The aim is to find, among 13 crystals that contain zinc, one with a minimum direct gap of 3.3 eV within 0.1 eV. Candidates are calculated one by one using MGGAC in VASP. Structural relaxation was carried out separately, using r2SCAN, before the properties were calculated. For all candidates, the mean atomic mass is available in advance:

| candidate | mean atomic mass (u) |
|---|---|
| ZnCu2SiS4 (Pmn2_1) | 43.60 |
| ZnAg2SiS4 (Pmn2_1) | 54.68 |
| ZnSnN2 (R-3m) | 53.03 |
| ZnAu2SiS4 (Pmn2_1) | 76.96 |
| ZnGeN2 (R-3m) | 41.51 |
| ZnSnSb2 (P-4m2) | 106.90 |
| ZnSiN2 (R-3m) | 30.37 |
| Zn4BeSe5 (I-4) | 66.54 |
| ZnAlAsS (R3m) | 49.84 |
| Zn2SiSnO6 (R3) | 37.35 |
| Zn5Se4S (R3m) | 67.48 |
| Zn3Te2S (P3m1) | 80.57 |
| ZnSnP2 (P-4m2) | 61.51 |

The search draws on a trend seen in earlier results for crystals that contain zinc, where a higher mean atomic mass mostly comes with a smaller minimum direct gap.

1. The calculation for ZnAg2SiS4, the first candidate, yields a minimum direct gap of 2.3 eV.
2. As the value falls short of the target, a crystal with a lower mean atomic mass is chosen next. This is ZnSiN2, at 30.37 u, and the result is 3.9 eV.
3. A straight line through the last two results puts the target at a mean atomic mass of about 39.49 u. Of the remaining candidates, ZnGeN2 comes closest (41.51 u), and it gives 2.0 eV.
4. From the last two results, a linear estimate places the target at about 33.89 u in mean atomic mass. Among those left, Zn2SiSnO6 is nearest, with 37.35 u, and returns 3.2 eV.

This is the crystal the search was looking for, so it ends here.